Calculations with PBEsol, performed in VASP 6.6.1, are used to determine the biaxial strain in the (001) plane at which Pt2SiSn (Pmn2_1) attains a strain normal to the plane of -2.3 %, to within 0.2 %. The set of settings at which calculations were possible is limited to -2, -1, +1 and +2 %.

Calculated at -1 %, the value is 1.1 %. Given that the present result is too high, and given that a crystal that is stretched in a plane usually gets thinner across it, the appropriate next setting is +1 %. It gives -1.1 %. The last two results, joined by a straight line, indicate a setting of about +2.1 %. The next run uses the closest available value, +2 %, and gives -2.2 %. With this result inside the tolerance, the search is complete after three runs.